## Volume per atom of TiNbO4 (Cmmm) as a function of strain along [100] under uniaxial stress

The strain along [100] under uniaxial stress is sought at which the volume per atom of TiNbO4 (Cmmm) comes to 10.98 Å³, to within 0.01 Å³. Runs use PET-MAD-S 1.6 with UPET. The entries for this crystal cover -2.25, -1.5, -0.75 and 0 % and no other settings.

The first run, at 0 %, gives 11.10 Å³.
The value so far is too high. Since stretching a crystal usually gives it more volume, the next run uses -1.5 %, which gives 10.98 Å³.
With this run the target of 10.98 Å³ is reached within the tolerance, after two runs in all.